Goal: find the pressure at which Mg2AsBr (R3m) has a density of 3.397 g/cm³, give or take 0.040 g/cm³. Method: PET-OMat-S in UPET 0.3.1. For this check, the available settings are 0, 2, 4, 6 and 8 GPa, so the answer has to come from one of those.

First run at 0 GPa: 2.822 g/cm³. The value so far is too low. Since pressure raises the density, the next run goes to 4 GPa, which gives 3.257 g/cm³. A linear estimate gives about 5.3 GPa. The closest available setting is 6 GPa, with 3.423 g/cm³. That meets the target of 3.397 g/cm³ within the tolerance. The search is finished.